Adjusting the biaxial strain in the (0001) plane to reach a target density in Al3Ga5Se8 (P3m1)

The task is to find the biaxial strain in the (0001) plane at which Al3Ga5Se8 (P3m1) has a density of 4.360 g/cm³, within 0.010 g/cm³. For this, calculations are made with r2SCAN+D3(BJ) in GPAW 26.7.0. For this question, the settings at which runs can be carried out are -2, -1, 0, +1 and +2 %, and no others.

At 0 %, the first run gives 4.480 g/cm³. A value that is too high has been obtained. As stretching a crystal usually lowers its density, the next run is made at +1 %. This run yields 4.417 g/cm³.

From the last two runs, a straight line gives about +1.9 % for the target. The closest available setting, +2 %, is chosen, and 4.357 g/cm³ is found. The required accuracy has been reached, and the search is finished with three runs.